Aim: find among 14 crystals that contain gallium one whose band gap is 0.621 eV, within 0.100 eV. Candidates are run one by one with SCAN in VASP 6.6.1. The crystal structures had been relaxed beforehand with PBEsol.

For guidance, the known mean atomic mass of each candidate:

| candidate | mean atomic mass (u) |
|---|---|
| Ga2SbAs (P-4m2) | 84.0 |
| AlGa5As3N3 (Pm) | 53.5 |
| Ga2In3Sb4As (R3m) | 104.6 |
| YSc3Ga3N7 (R3m) | 37.9 |
| GaCuPCl (I2_12_12_1) | 49.9 |
| AlGaTlSb3 (Imm2) | 111.1 |
| ZnAlGaO4 (R3m) | 32.3 |
| ScGaO3 (C2/m) | 32.5 |
| Ga3InO6 (R3) | 42.0 |
| GaInO3 (C2/m) | 46.5 |
| Ga2CuAgO4 (P-6m2) | 46.9 |
| GaIn2Sb3 (P3m1) | 110.8 |
| AlGa5P6 (P31m) | 46.8 |
| Al3GaSb2As2 (Cmm2) | 68.0 |

Earlier results for crystals that contain gallium show that those with a higher mean atomic mass mostly have a smaller band gap, which guides the choice here. First up is ZnAlGaO4, which gives 2.407 eV. That is too high, so a crystal with a higher mean atomic mass is next: Al3GaSb2As2, whose mean atomic mass is 68.0 u. It gives 0.625 eV. This is the crystal we were looking for, so the search stops here.